## Which number of layers brings Sn2SeS (Pmc2_1) to the wanted band gap

To find the number of layers at which the band gap of Sn2SeS (Pmc2_1) comes to 0.913 eV (within 0.030 eV), I did a series of PBE calculations with CP2K. Before these calculations, I relaxed the structures with rev-vdW-DF2. Keep in mind that the calculations can only be done at 1, 2, 3 and 4 layers.

The first run, at 4 layers, gave 0.633 eV. Because the starting run was at the edge of the settings and fell short, the candidates narrowed to one side. Running 2 layers gave 0.915 eV. That was close enough, so the search ended after two runs.